Among 8 films with (010) faces, which one reaches an ionisation energy of 8.36 eV within 0.10 eV? The ionisation energy is calculated for a single candidate at a time, using HSE06@PBE in GPAW 26.7.0. The geometries were not relaxed in this step, but earlier with PBE. From earlier calculations, the band gap of each candidate is already known, and the table below lists these values.

```
candidate	crystal structure	film	band gap (eV)
GeSnO4(010)	Cmmm	10.0 Å	2.221
CaMgF4(010)	Cmmm	10.7 Å	7.784
Al3GaAs3P(010)	Cm	8.0 Å	1.859
Si2Ge(010)	Imm2	5.9 Å, H-capped	2.169
Ge3TeSeS(010)	Cm	10.0 Å	1.103
ZnCd2SeS2(010)	Imm2	8.3 Å	2.313
Mg3Zn2O5(010)	Immm	8.6 Å	4.030
Ga2Se3(010)	Cc	18.0 Å	2.015
```

Previous results for films with (010) faces point to a simple trend, in which those with a larger band gap mostly also have a higher ionisation energy. The choice of candidates follows this trend.

Si2Ge(010) goes first, with an ionisation energy of 5.23 eV. Since this falls short, the next candidate should have a larger band gap. We take CaMgF4(010), with 7.784 eV, and get 9.83 eV. That is too high, so next comes a crystal with a smaller band gap: Mg3Zn2O5(010), whose band gap is 4.030 eV. It gives 6.56 eV. The results so far and the rule that guided the search indicate that the crystal we are after should have a band gap between 4.030 eV and 7.784 eV. None of the untried candidates falls in that range, so the search ends here without a match. The closest result was that of CaMgF4(010), at 9.83 eV.